Which of the 14 silicon-doped crystals has a maximum gap near the Fermi level of 1.45 eV, to within 0.10 eV? Calculations with PBEsol in Quantum ESPRESSO 7.5 answer this, taking one candidate at a time. The distance to the site's neighbours of each candidate is known from earlier calculations and is listed below.

<table>
<tr><th>candidate</th><th>crystal structure</th><th>defect</th><th>mean distance to neighbours (Å)</th></tr>
<tr><td>KAlTe2</td><td>I4/mcm</td><td>Si-doped, −2% biaxial strain in the (001) plane, cell of 32 atoms</td><td>2.6644</td></tr>
<tr><td>Li2AlGaO4</td><td>C2/m</td><td>Si-doped, cell of 32 atoms</td><td>1.8233</td></tr>
<tr><td>AlP</td><td>zinc blende</td><td>Si-doped, cell of 32 atoms</td><td>2.2796</td></tr>
<tr><td>GeO2</td><td>Pbcn</td><td>Si-doped, cell of 24 atoms</td><td>1.8117</td></tr>
<tr><td>BPS4</td><td>I-4</td><td>Si-doped, cell of 30 atoms</td><td>2.1316</td></tr>
<tr><td>Al5InN6</td><td>P3m1</td><td>Si-doped, cell of 48 atoms</td><td>1.8051</td></tr>
<tr><td>Al3InO6</td><td>R3</td><td>Si-doped, cell of 40 atoms</td><td>1.8424</td></tr>
<tr><td>Sc2GaInN4</td><td>P3m1</td><td>Si-doped, cell of 32 atoms</td><td>1.8251</td></tr>
<tr><td>ScAl2GaN4</td><td>P3m1</td><td>Si-doped, cell of 32 atoms</td><td>1.7986</td></tr>
<tr><td>Ge3Sb2O9</td><td>–</td><td>Si-doped, sheet, cell of 28 atoms</td><td>1.6326</td></tr>
<tr><td>BaZrP2O8</td><td>P-3m1</td><td>Si-doped, cell of 36 atoms</td><td>1.6268</td></tr>
<tr><td>Sr2GaSbO6</td><td>P4/mbm</td><td>Si-doped, cell of 40 atoms</td><td>1.8462</td></tr>
<tr><td>AlNiF5</td><td>Immm</td><td>Si-doped, cell of 28 atoms</td><td>1.6931</td></tr>
<tr><td>C</td><td>diamond</td><td>Si-doped, cell of 54 atoms</td><td>1.7257</td></tr>
</table>

Earlier results for silicon-doped crystals show that those with a larger distance to the site's neighbours mostly have a smaller maximum gap near the Fermi level. This guides the choice of the next candidate.

The first run, on Si-doped AlNiF5, yields 1.75 eV. The value is above the target, which calls for a larger distance to the site's neighbours. Si-doped C, at 1.7257 Å, gives 3.69 eV. Deviation: the result for Si-doped C lies further from the target, although its distance to the site's neighbours suggested otherwise. The distance to the site's neighbours is not decisive by itself. The search is continued. Since the value lies above the target, Si-doped AlP is chosen for its larger distance to the site's neighbours of 2.2796 Å. It yields 1.41 eV. With this result the crystal matches the target of 1.45 eV within the tolerance, and the search stops.